## Selecting the pressure for a given mean nearest-neighbour distance in KScRu2O6 (P4/mmm)

The aim is to determine the pressure at which the mean nearest-neighbour distance of KScRu2O6 (P4/mmm) reaches 2.060 Å to within 0.002 Å. The question is addressed through calculations with vdW-DF-cx in SIESTA. Runs were possible at 0, 3, 6 and 12 GPa only, and the discussion below is confined to these settings.

Beginning at 0 GPa, the first run returns 2.069 Å. At 6 GPa, the calculation gives 2.049 Å. This setting was selected because the preceding value was too high and because pressure usually brings the atoms closer together.

Linear estimation from the two latest runs suggests a setting of about 2.7 GPa. The nearest available choice, 3 GPa, is calculated next and yields 2.059 Å. As this value is within the tolerance of the target, the search is concluded, having required three runs in total.

The entries below correspond to the runs just described and are given in the order of execution.

| pressure (GPa) | mean nearest-neighbour distance (Å) |
|---|---|
| 0 | 2.069 |
| 6 | 2.049 |
| 3 | 2.059 |